At which biaxial strain in the (001) plane does the mean nearest-neighbour distance of ZrSnPb2O6 (Amm2) reach 2.1474 Å, within 0.0020 Å? Calculations with PBEsol in VASP answer this. The settings available for runs are -2, -1, 0, +1 and +2 %, and no others.

At 0 %, the first run yields 2.1367 Å. The value so far is too low. We know that stretching a crystal usually moves its atoms apart. This points to +1 % as the next setting. It gives 2.1420 Å. By a linear estimate, the target lies at about +2.0 %. The next run is at +2 %, the nearest available setting. It yields 2.1467 Å. The result lies within the tolerance. No further runs are needed.

All runs described above are listed here in order.

```
strain (%),mean nearest-neighbour distance (Å)
0,2.1367
1,2.1420
2,2.1467
```